**PtS (P4_2/mmc): pressure required for a given mean nearest-neighbour distance**

Problem: at which pressure does the mean nearest-neighbour distance of PtS (P4_2/mmc) reach 2.308 Å, within 0.002 Å? Calculations with PBEsol in GPAW 26.7.0 answer this. The calculations are restricted to the settings 0, 3, 6 and 12 GPa.

The first run, at 12 GPa, gives 2.262 Å. With the value too low, the next setting is chosen on the side indicated by physics: pressure usually brings the atoms closer together. This gives 3 GPa, with the result 2.295 Å. Fitting a straight line to the last two runs gives roughly -0.5 GPa. The closest setting is 0 GPa, where the value is 2.308 Å. The deviation from the target 2.308 Å is within the tolerance. The search ends here.